Data for crystals of four elements: locating a given formation energy

Among 12 crystals of four elements, one with a formation energy of -0.40 eV/atom is wanted, to within 0.08 eV/atom. The formation energy is obtained for each candidate in turn with LDA, using Quantum ESPRESSO.

Values of the mean nearest-neighbour distance for all candidates, obtained in earlier calculations, are collected in the table below.

| candidate | mean nearest-neighbour distance (Å) |
|---|---|
| Zr2Hf2C3N (R3m) | 2.2679 |
| Mg2SiGeO6 (R3) | 1.8371 |
| WMoSiC (Pmm2) | 2.2624 |
| Ba2FeCoO6 (Fm-3m) | 2.0734 |
| LaFeAsO (P4/nmm) | 2.3107 |
| Nb2W3C2N3 (Pm) | 2.1723 |
| InCd2AuSe4 (I-42m) | 2.5694 |
| Mg4Ag4Sb3As (P-43m) | 2.7246 |
| WMoTe2S2 (P-6m2) | 2.5551 |
| La2HfFeS6 (Fm-3m) | 2.4099 |
| TiNbV2N4 (P3m1) | 1.9697 |
| CrWMo6N8 (Pm) | 2.1018 |

In earlier results for crystals of four elements, a higher formation energy was mostly found where the mean nearest-neighbour distance was larger. This relation, limited to crystals of four elements, is used to select candidates. The first calculation, for Zr2Hf2C3N, yields -1.32 eV/atom. That falls short, so the next candidate is WMoTe2S2, with a larger mean nearest-neighbour distance of 2.5551 Å. The calculation gives -0.49 eV/atom. A linear estimate based on the last two results puts the required mean nearest-neighbour distance at about 2.5862 Å. The nearest candidate left is InCd2AuSe4, with 2.5694 Å, and the calculation gives -0.38 eV/atom. Being within the tolerance, this crystal satisfies the search, and no further candidates are examined.